Using PBE in SIESTA 5.4.2, I searched for the biaxial strain in the (001) plane at which BaHf2PbO6 (P4/mmm) has a band gap of 3.357 eV, within 0.009 eV. I had relaxed the crystal structures with PBEsol before these calculations. My runs can be set up at -4.5, -3, -1.5 and 0 % and nowhere else.

I started at -1.5 %, which gives 3.417 eV. The value is too high. With a single run the direction is not yet clear, so I tried 0 % next, which gives 3.455 eV.

The linear estimate from the last two runs is about -3.9 %. I used -4.5 %, the nearest setting available, and it gives 3.280 eV. A straight line through the last two runs reaches the target at about -2.5 %. The nearest setting available is -3 %, which gives 3.360 eV. This is within the tolerance, so I ended the search here.